### Search among crystals of space group Imm2 for a crystal with a set mean nearest-neighbour distance

Among 14 crystals of space group Imm2, a crystal with a mean nearest-neighbour distance of 2.5545 Å, within 0.0300 Å, is sought. Candidates are calculated one after the other with PBE in VASP 6.6.1.

The following table gives the mean atomic mass, already known, for each candidate.

| candidate | mean atomic mass (u) |
|---|---|
| AlGaBP3 | 33.4 |
| NaLaTi2O6 | 35.4 |
| Al6GaSbAs6 | 57.4 |
| Na2Bi2SO3 | 68.0 |
| SiGe4 | 63.7 |
| LiNbSO | 37.0 |
| Si2Ge | 42.9 |
| HfSi4C5 | 35.1 |
| ZrTi2SnO8 | 36.1 |
| Ga2SbAsP2 | 66.3 |
| Al3AsP2 | 36.3 |
| TiVP2 | 40.2 |
| Cs2La2Sb2O | 114.7 |
| In5SbAs2P2 | 90.8 |

The selection is guided by a trend seen in earlier results for crystals of space group Imm2: where the mean atomic mass is higher, the mean nearest-neighbour distance is mostly larger as well. A first calculation was made for ZrTi2SnO8, giving 1.9841 Å. To bring the result up, a candidate with a higher mean atomic mass is needed. The next calculation is for In5SbAs2P2, with a mean atomic mass of 90.8 u, and gives 2.6377 Å. Since the result was too high, Na2Bi2SO3 was chosen next for its lower mean atomic mass of 68.0 u. A value of 2.3609 Å was obtained. At this stage the search is considered complete, with no crystal found. The results so far, read together with the search rule, point to a mean atomic mass between 68.0 u and 90.8 u. No untried candidate is located in that range. Of all the results, the one for In5SbAs2P2 came closest, at 2.6377 Å. The total effort amounted to three runs.